The task is to find, among 12 crystals of space group P4mm, a crystal with a density of 7.01 g/cm³, within 0.20 g/cm³. Candidates are calculated one at a time with PET-OMat-S in UPET 0.3.1. Each candidate is listed below with its mean atomic mass, which is already known.

```
candidate   mean atomic mass (u)
W2Mo2Si7Ge                    69
Ni2Ir2SiGe                   100
MnFe6NiPt2                    84
Al2CuRh                       55
MnFe6PdPt2                    89
ScTaMnCo                      85
CrInFeCu                      72
VWSi3Ge                       65
Co2Cu2AsP                     58
Cd3CoCu3Ag                    87
Mn3Ru3Sn2                     88
CoNi2RuSi8                    42
```

Among crystals of space group P4mm, those with a higher mean atomic mass have mostly had a higher density in earlier results, and the search uses this as a guide.

The calculation for Cd3CoCu3Ag, chosen first, gives a density of 9.18 g/cm³.

This is above the target, so the next candidate has a lower mean atomic mass: W2Mo2Si7Ge, with a mean atomic mass of 69 u. It gives 8.29 g/cm³.

Drawing a straight line through the two latest results gives a mean atomic mass of roughly 43 u. Among the candidates left, CoNi2RuSi8 (42 u) is closest and gives 5.09 g/cm³.

From a straight line through the last two results, the target corresponds to a mean atomic mass of about 58 u. The nearest candidate left is Co2Cu2AsP, with 58 u. It gives 7.90 g/cm³.

A linear estimate based on the last two results points to a mean atomic mass of about 53 u, and Al2CuRh, the nearest remaining candidate at 55 u, yields 6.54 g/cm³.

Outcome of the screening: no match. Expected range of mean atomic mass, from the results and the search rule: 55 u to 58 u. Untried candidates in that range: none. Closest computed value: 6.54 g/cm³, for Al2CuRh.